We look for the strain along [111] under uniaxial stress that gives Li2InPd (F-43m) a mean nearest-neighbour distance of 2.742 Å, within 0.001 Å, using PET-MAD-S 1.6 calculations in UPET 0.3.1. The available runs cover 0, +0.75, +1.5 and +2.25 % and nothing in between.

The search opens at 0 %, where the result is 2.752 Å. An extreme setting was tried first, and the result was too high. The settings on the far side of it do not exist, so the search turns to +1.5 %. This run gives 2.743 Å. This lies close enough to the target to end the search.